Question: at which strain along [001] under uniaxial stress does the band gap of AlIn2SbP2 (Imm2) reach 0.29 eV, within 0.01 eV? Calculations with PBEsol in VASP 6.6.1 answer it. Only the settings -1, 0, +1 and +2 % are available for runs.

The first run, at +2 %, gives 0.20 eV. Since the first run sat at one end of the range and came out too low, only the settings on the opposite side are left. +1 % is next and gives 0.25 eV.

A linear estimate from the last two runs gives about +0.2 %. The next run uses the nearest setting, 0 %, and gives 0.29 eV. With 0.29 eV, the setting 0 % meets the target of 0.29 eV.

Summary of all runs, in chronological order:

```
strain (%),band gap (eV)
2,0.20
1,0.25
0,0.29
```